Which of 9 crystals that contain cadmium has a band gap of 0.407 eV, within 0.030 eV? To answer this, the band gap of one candidate after another is calculated with PBEsol in GPAW 26.7.0.

Earlier calculations provide the formation energy for every candidate. These values are collected in the following table.

```
candidate   structure  formation energy (eV/atom)
Cd2AsCl          P3m1                       -0.33
Cd3Te2S          Imm2                       -0.45
CdAg2SiS4       I-42m                       -0.46
Cd2SbBr          P3m1                       -0.25
Mg2Zn3CdO6       P3m1                       -1.76
CdSnTe2          R-3m                       -0.27
Cd3HgS4          P3m1                       -0.54
Cd5HgS6          P3m1                       -0.57
ZnCdSnO3         Pmm2                       -1.10
```

Earlier results for crystals that contain cadmium show that those with a higher formation energy mostly have a smaller band gap. This trend guides the choice of the next candidate.

1. For Cd2AsCl, the first candidate, the result is 0.000 eV.
2. The value is below the target. The next candidate therefore has a lower formation energy: ZnCdSnO3, at -1.10 eV/atom, gives 0.368 eV.
3. Since the last result is too low, Mg2Zn3CdO6 is chosen next for its lower formation energy of -1.76 eV/atom. The calculation gives 0.397 eV.

This crystal is therefore the one that was looked for, and the search ends here.